We want to find the pressure at which Cd4Te2SeS (Pm) has a volume per atom of 29.26 Å³, with a tolerance of 0.10 Å³. To do this, we run PBEsol calculations in the unnamed code at several settings. The calculations can only be run at the following settings: 0, 1, 2 and 4 GPa.

At 2 GPa, the starting point, the calculation yields 28.98 Å³. The result so far is too low. Since pressure lowers the volume per atom, the next setting should lie on the side that corrects this, so we ran 0 GPa, which gave 30.13 Å³.

The results at 0 GPa and 2 GPa bracket the target. A run at 1 GPa, between the two, gives 29.53 Å³. Here the search stops without success. Settings 1 GPa and 2 GPa sit next to each other, and their results fall on either side of 29.26 Å³, but neither is close enough. The nearer one is 1 GPa, which gave 29.53 Å³. Drawing a straight line between the two results puts the target at roughly 1.5 GPa.